At which thickness of a film with (110) faces does the minimum direct gap of CdS (zinc blende) come to 3.8 eV, within 0.1 eV? Calculations with PBE0@PBE, performed in GPAW, are used to answer this. The calculations were performed on structures that had been relaxed beforehand with PBEsol. Only the following settings can be evaluated: 4.2, 6.2, 8.3 and 10.4 Å.

The starting point is 10.4 Å. The result there is 3.2 eV.

The first run, at the extreme setting, fell short of the target. The search is thus confined to one side, and the next run, at 6.2 Å, gives 3.4 eV.

The change was in the correct direction but insufficient, so the search continues further to 4.2 Å, where the value is 3.8 eV.

The result agrees with the target of 3.8 eV within the tolerance, so no further runs are needed.